# Selection among crystals that contain cadmium by minimum direct gap

The aim is to find, among 13 crystals that contain cadmium, a crystal whose minimum direct gap equals 2.410 eV to within 0.100 eV. Candidates are evaluated successively by PBEsol calculations with CP2K.

The table below lists the previously known mean atomic mass of each candidate.

```
candidate     structure  mean atomic mass (u)
ZnCdHg2S4            Cm                    88
Cd2PbF6          I4/mmm                    61
Zn2CdS3           I-4m2                    57
CdAgAuSiS4          I-4                    72
Cd2PbTe2Se           Cm                   128
CdTe2              Pa-3                   123
ZnCd4Te5            R3m                   115
ZnCdSe2            P3m1                    84
CdS         zinc blende                    72
CdSiO3             R-3c                    38
KYCd2Cl8             Cm                    53
CdSO3            P2_1/m                    38
Cd2SiGeO6            R3                    42
```

The choice of the next candidate is informed by earlier results for crystals that contain cadmium, in which the minimum direct gap tends to be smaller where the mean atomic mass is higher. The initial candidate, Cd2SiGeO6, returns a minimum direct gap of 1.921 eV. The result being too low, the search proceeds to CdSiO3, whose mean atomic mass of 38 u is lower. It returns 2.425 eV. This identifies the crystal sought, and no further candidates need to be examined.